## Solving for the pressure at which Mg3Zn2Cd3S8 (C2/m) reaches a target lattice parameter c

The pressure is varied for Mg3Zn2Cd3S8 (C2/m). The aim is a lattice parameter c of 6.495 Å, with a tolerance of 0.010 Å. UPET 0.3.1 computes each run with PET-OMat-S. The search is limited to the settings 0, 1.5, 3, 4.5 and 6 GPa.

At 1.5 GPa, the first run yields 6.470 Å. The value so far is too low. We know that pressure usually shortens the lattice parameters. The next setting is therefore 0 GPa. It gives 6.518 Å. Setting 0 GPa and setting 1.5 GPa sit next to each other. Their results enclose 6.495 Å. Neither is within the tolerance. We report 0 GPa, which gives 6.518 Å. The target would be reached at about 0.7 GPa by linear interpolation.